Among 10 crystals of space group P4/mmm that contain oxygen, the task is to find one with an elastic constant C12 of 83.91 GPa, within 2.00 GPa. The elastic constant C12 is calculated with PBE in the unnamed plane-wave code, one candidate at a time.

The table below lists the mean nearest-neighbour distance of every candidate, taken from earlier calculations.

```
candidate  mean nearest-neighbour distance (Å)
Ba2TiTaO6                                2.184
BaLaCu2O6                                2.118
MgHfAl2O6                                1.966
Ba2ZrPbO6                                2.296
BaHfFe2O6                                2.041
SrSn2PbO6                                2.224
BaSrGe2O6                                2.103
YCd4PO4                                  2.344
CaHfAl2O6                                1.981
KLaNb2O6                                 2.183
```

Earlier results for crystals of space group P4/mmm that contain oxygen show that those with a larger mean nearest-neighbour distance mostly have a lower elastic constant C12. This guides the choice of candidates.

A first calculation for BaLaCu2O6 gives an elastic constant C12 of 98.57 GPa.

Since the value is too high, the next choice is Ba2TiTaO6, with a larger mean nearest-neighbour distance of 2.184 Å. The result is 95.79 GPa.

That is too high. A candidate with a larger mean nearest-neighbour distance is needed, so SrSn2PbO6 (2.224 Å) comes next and gives 82.55 GPa.

That value is close enough to 83.91 GPa, so this crystal is the one sought, found after three runs.